We want the minimum direct gap of InTe (P6_3/mmc) to come to 0.374 eV, give or take 0.008 eV, by changing the strain along [11-20] under uniaxial stress. Each run is a calculation with PBE+D3(BJ) in the unnamed plane-wave code. Only the following settings are available for runs: -0.8, 0, +0.8 and +1.6 %.

Starting at 0 %, we find 0.317 eV. The first value lies below the target. To learn which way to move, we add a run at +1.6 %, giving 0.209 eV.

The linear estimate from the last two runs is about -0.84 %. The nearest setting we can use is -0.8 %, and it yields 0.369 eV. That is within the tolerance, and the search is complete.